This memo describes a search for the share of Si replaced by Al at which ZrTi3Si4 (Pm) has a distance to the site's neighbours of 2.595 Å, within 0.003 Å. Each run is a calculation with PET-OMAD-S in UPET 0.3.1. The available settings are limited to 0, 3.12, 6.25 and 12.5 %, and no runs are possible between or beyond them.

A first run at 6.25 % gives 2.645 Å.

The value is above the target. With only one run it is not yet clear which direction lowers it, so the next run is at 12.5 %, which gives 2.659 Å.

The last step went the wrong way, so the next run is at 3.12 %, on the other side. It gives 2.644 Å.

The result moved toward the target but did not reach it. Continuing in the same direction, the run at 0 % gives 2.596 Å.

This meets the tolerance, and no further runs are needed.